# Target effective electron mass among crystals that contain potassium

We search 12 crystals that contain potassium for an effective electron mass of 0.166 mₑ within 0.020 mₑ. The effective electron mass of each candidate is calculated separately with PBE in Quantum ESPRESSO 7.5.

For each candidate, the band gap has been calculated before. These values are summarised in the table that follows.

| candidate | structure | band gap (eV) |
|---|---|---|
| K3AuO | Pm-3m | 0.56 |
| K4LiGaF8 | C2/m | 4.71 |
| KPbCO3F | P-6m2 | 3.21 |
| K3TlCl4 | Pm-3m | 3.45 |
| Rb3KCl2F2 | Pm | 4.65 |
| KNa2SbCl6 | P4/m | 1.19 |
| K2La2Hf3O10 | I4/mmm | 3.53 |
| K2PtCl6 | Fm-3m | 1.77 |
| KS | P-62m | 1.47 |
| K2AgBi | Cmcm | 0.69 |
| K2O | antifluorite | 1.76 |
| KNbS3 | R3m | 0.52 |

Among crystals that contain potassium, a larger band gap mostly goes with a larger effective electron mass. This is known from earlier results. We use it to choose the next candidate. Starting with KPbCO3F, the result is 0.626 mₑ. Too high a result calls for a smaller band gap. The candidate KNa2SbCl6, at 1.19 eV, gives 0.256 mₑ. A linear estimate from the last two results places the target near a band gap of 0.70 eV. The closest remaining candidate is K2AgBi, at 0.69 eV, which gives 0.161 mₑ. This crystal is the one that was sought. Its value matches the target of 0.166 mₑ within the tolerance.